### Finding the pressure that gives ZnSiN2 (R-3m) a chosen lattice parameter a

Which pressure gives ZnSiN2 (R-3m) a lattice parameter a of 2.811 Å, within 0.001 Å? This is found by calculation, with PET-OMat-S+D3(BJ) in UPET. No setting other than 0, 2, 4, 6 and 8 GPa can be run.

Starting at 0 GPa, the value comes out at 2.825 Å.

2 GPa is tried next because the value so far is too high and pressure usually shortens the lattice parameters. The result is 2.818 Å.

On a linear estimate the target lies at about 4.0 GPa. The nearest setting that can be used is 4 GPa. It gives 2.811 Å.

The result is within the tolerance. The search is complete after three runs.

All runs described above, in the order they were made:

```
pressure (GPa),a (Å)
0,2.825
2,2.818
4,2.811
```